**Locating a target density for Be (hcp) by scanning the biaxial strain in the (0001) plane**

This work finds, by optB86b-vdW calculations with VASP 6.6.1, the biaxial strain in the (0001) plane for which the density of Be (hcp) equals 1.830 g/cm³ to within 0.006 g/cm³. We considered exclusively the values -1.6, -0.8, 0, +0.8 and +1.6 %.

At −0.8 %, the initial calculation yields 1.900 g/cm³. Physical reasoning sets the next step: stretching a crystal usually lowers its density. As the value is too high, the search continues at +0.8 % and obtains 1.842 g/cm³. Moving further in the same direction, we run at +1.6 % and obtain 1.814 g/cm³. Although the target of 1.830 g/cm³ falls between the results for +0.8 % and +1.6 %, neither neighbouring setting is within the tolerance. The nearest result, 1.842 g/cm³, comes from +0.8 %. Interpolating linearly gives an estimate of about +1.14 %.